The target is a maximum zone-centre phonon frequency without LO shift of 431.9 cm⁻¹, within 30.0 cm⁻¹, among 11 crystals of four elements. The maximum zone-centre phonon frequency without LO shift is obtained for one candidate at a time from PET-OMat-S calculations in UPET 0.3.1.

The following table gives the mean atomic mass of every candidate, which is known in advance.

| candidate | mean atomic mass (u) |
|---|---|
| TaNb3CN3 (Pmm2) | 64.2 |
| Ti2MoCN2 (I4mm) | 38.6 |
| Ta2Cr3CN4 (Amm2) | 58.6 |
| ZrSi3Ge2C2 (Pm) | 43.1 |
| V2GaNiN (P4/mmm) | 48.9 |
| MnCd4Te4Se (R3m) | 109.4 |
| Ti3NbAl6Ni2 (P2/m) | 43.0 |
| ZrFe2WO8 (Amm2) | 42.9 |
| Al6Co3AgIr2 (P-3m1) | 69.3 |
| LiCdAuSn (F-43m) | 108.8 |
| SnPb2SeS2 (I4/mmm) | 112.7 |

In earlier results for crystals of four elements, the mean atomic mass and the maximum zone-centre phonon frequency without LO shift mostly move in opposite directions: a higher mean atomic mass goes with a lower maximum zone-centre phonon frequency without LO shift. This is used to select candidates.

Starting with SnPb2SeS2, the calculation gives a maximum zone-centre phonon frequency without LO shift of 161.1 cm⁻¹. As the value falls short of the target, the next candidate is chosen with a lower mean atomic mass. This is Al6Co3AgIr2 (69.3 u), which yields 334.8 cm⁻¹. A straight line through the last two results puts the target at a mean atomic mass of about 45.0 u. Of those left, ZrSi3Ge2C2 comes nearest (43.1 u), and it gives 881.3 cm⁻¹. A straight line through the last two results puts the target at a mean atomic mass of about 64.6 u. TaNb3CN3 comes nearest among those left, at 64.2 u. It gives 648.2 cm⁻¹. After four runs, no crystal satisfying the criterion has been found. The results obtained and the rule that directed the search indicate a mean atomic mass in the range from 64.2 u to 69.3 u for the wanted crystal. No candidate that has not yet been tried lies in this range. The nearest value recorded is 334.8 cm⁻¹, for Al6Co3AgIr2.